I looked for one of 11 crystals of space group Amm2 with a volume per atom of 33.73 Å³ within 0.60 Å³, calculating the candidates one by one with PBE in VASP.

Here are the candidates with their mean atomic mass, which we already know:

\begin{tabular}{lr}
\hline
candidate & mean atomic mass (u) \\
\hline
ZnBe3Se4 & 51 \\
AlH5 & 5 \\
TaSi2 & 79 \\
CaMg6V & 30 \\
Ga4SbAs3 & 78 \\
BF & 15 \\
Ge2Sb2Se & 94 \\
Be2Se3 & 51 \\
Al3BP4 & 27 \\
HfB5C2 & 32 \\
LaTiH3 & 38 \\
\hline
\end{tabular}

Earlier results for crystals of space group Amm2 show that those with a higher mean atomic mass mostly have a larger volume per atom, and I used that to guide the choice.

1. The search began with TaSi2, giving 16.50 Å³.
2. Too low, so I moved to a crystal with a higher mean atomic mass, namely Ge2Sb2Se (94 u), which gave 33.87 Å³.

This crystal fits the target, so no further candidates needed checking.